BP (zinc blende) and pressure: a step-by-step search for a wanted mean nearest-neighbour distance

Our question is at what pressure the mean nearest-neighbour distance of BP (zinc blende) reaches 1.9338 Å, allowing a tolerance of 0.0010 Å. To answer it, we run calculations with LDA in Quantum ESPRESSO 7.5. Only 0, 2, 4, 6 and 8 GPa are available as settings for the runs, and any answer must be chosen from among them.

The first run is made at 0 GPa and gives a value of 1.9414 Å. Because the current value is too high, we need to push it the other way. Here a basic physical fact helps: pressure usually brings the atoms closer together. Following it, we choose 4 GPa and obtain 1.9273 Å. A straight line through the last two runs reaches the target at about 2.2 GPa. The nearest setting available is 2 GPa, and it gives 1.9342 Å. This is close enough to 1.9338 Å to count as a match, so no further runs are needed. In total we made three runs.